**Finding the strain along [0001] under uniaxial stress that sets the volume per atom of TiNbAlC (P-6m2)**

Goal: find the strain along [0001] under uniaxial stress that gives TiNbAlC (P-6m2) a volume per atom of 13.988 Å³, to within 0.010 Å³. Each run is a PBEsol calculation in VASP. The available settings are 0, +1, +2 and +3 %. No other settings can be run.

We start at 0 %. The result is 13.908 Å³.

The current value is too low, and stretching a crystal usually gives it more volume. We therefore try +1 % and get 13.988 Å³.

That matches 13.988 Å³ within the tolerance, and the search is done.